The aim is to find the share of Ba replaced by Sr at which Ba3ZrTi2O9 (P-3m1) attains a mean nearest-neighbour distance of 2.16 Å, to within 0.01 Å. Calculations with PBEsol in VASP provide the answer. Only the settings 0, 33.3, 66.7 and 100 % enter the calculations, so the answer must come from among them.

A first run at 100 % returns 2.12 Å.
Because the opening run already sits at the end of the range and falls short of the target, the search can only continue in one direction. The next run uses 66.7 % and yields 2.13 Å.
We continue in the same direction to 0 %, since the last step did not go far enough. It gives 2.16 Å.
With this result inside the tolerance, the search concludes.